Aim: to find which of 10 crystals that contain carbon has a density of 12.206 g/cm³, within 0.300 g/cm³. The density is calculated with PBEsol in GPAW, one candidate at a time.

The candidates with their known mean atomic mass are as follows.

```
candidate           mean atomic mass (u)
TiSnC2 (P-4m2)                      47.6
TaRuCN (P3m1)                       77.0
Ge5Sn2C (Pm)                        76.6
Ca3VAs2C (P-6m2)                    47.6
Cs2GeCS (P-6m2)                     76.5
TiCo6AgC2 (P4/mmm)                  53.3
ZrMoC (P31m)                        66.4
MgAlHC (P4/mmm)                     16.1
NbW2CN2 (P-6m2)                     83.4
KAgMo2C2 (P-6m2)                    60.5
```

Earlier work on crystals that contain carbon shows that a higher mean atomic mass is mostly found together with a higher density, and this is used to direct the search. The first candidate is TiCo6AgC2, and its density comes out at 8.469 g/cm³. Too low. Moving to a higher mean atomic mass, the search takes Cs2GeCS, whose mean atomic mass is 76.5 u, and obtains 4.821 g/cm³. Against the rule of thumb, Cs2GeCS lies further from the target than before. The mean atomic mass evidently does not decide the matter alone, and the search goes on. Since the value lies below the target, NbW2CN2 is chosen for its higher mean atomic mass of 83.4 u. Its result is 13.475 g/cm³. A straight line through the last two results puts the target at a mean atomic mass of about 82.4 u. Of the remaining candidates, TaRuCN (77.0 u) comes nearest, and it gives 12.374 g/cm³. The search stops at TaRuCN, whose result of 12.374 g/cm³ meets the target. Total: four runs.